For Ti8CN3 (P2/m), the pressure is sought at which the change in volume per atom comes to -1.3 %, with a tolerance of 0.2 %. Each run is an r2SCAN calculation in VASP. Calculations are available only at 3, 6, 9 and 12 GPa.

The initial run is made at 12 GPa and gives -5.0 %. A value that is too low at the extreme setting of the range leaves only one direction open. The search continued with 9 GPa and obtained -3.9 %. A linear estimate from the last two runs places the target near 1.9 GPa. The closest setting that can be used is 3 GPa, and it yields -1.4 %. With this result inside the tolerance, the search is complete.